# The ionisation energy of films with (11-20) faces: a screening study

Calculations with HSEsol in VASP 6.6.1 are made one candidate at a time to find which of 10 films with (11-20) faces has an ionisation energy of 9.05 eV, within 0.05 eV. The calculations used structures previously relaxed with LDA.

Earlier calculations give the following values of band gap for the candidates.

| candidate | crystal structure | film | band gap (eV) |
|---|---|---|---|
| CdHgSeS(11-20) | R3m | 4.2 Å | 2.5 |
| NaYF4(11-20) | R-3m | 7.7 Å | 8.0 |
| Hg2TeSe(11-20) | P3m1 | 6.6 Å | 1.8 |
| MgSnSeS(11-20) | R3m | 7.8 Å | 1.9 |
| NaNbSeS(11-20) | P-6m2 | 8.5 Å | 0.5 |
| ScAlCu2O4(11-20) | P-3m1 | 7.5 Å | 3.0 |
| BP(11-20) | wurtzite | 9.5 Å | 1.9 |
| Al2InSb3(11-20) | P3m1 | 6.6 Å | 0.5 |
| TlBiTeSe(11-20) | R3m | 8.7 Å | 1.2 |
| Cd2TeSe(11-20) | P3m1 | 8.8 Å | 2.4 |

The choice of candidates follows a trend seen in earlier results for films with (11-20) faces, where a larger band gap mostly goes with a higher ionisation energy.

For ScAlCu2O4(11-20), the first candidate, the ionisation energy comes out as 4.95 eV. The value lies below the target, so NaYF4(11-20), whose band gap is larger at 8.0 eV, is calculated next. It gives 9.06 eV. This matches the target within the tolerance, so this crystal is the one sought.